Using VASP and r2SCAN, a series of runs was performed on VWCN (R3m) to locate the strain along [0001] under uniaxial stress at which its Fermi velocity equals 4.75 ×10⁵ m/s within 0.01 ×10⁵ m/s. The setting may take the values -2, -1, 0, +1 and +2 % and no others.

The first run, at +1 %, gives 4.71 ×10⁵ m/s. Being below the target, the first value does not by itself indicate how to proceed, so −1 % is tried next and gives 4.58 ×10⁵ m/s. From a linear estimate based on the last two runs, about +1.6 % is expected to give the target. The calculation is therefore run at +2 % and returns 4.75 ×10⁵ m/s. The result is within the tolerance, so no further runs are needed. The search required three runs in total.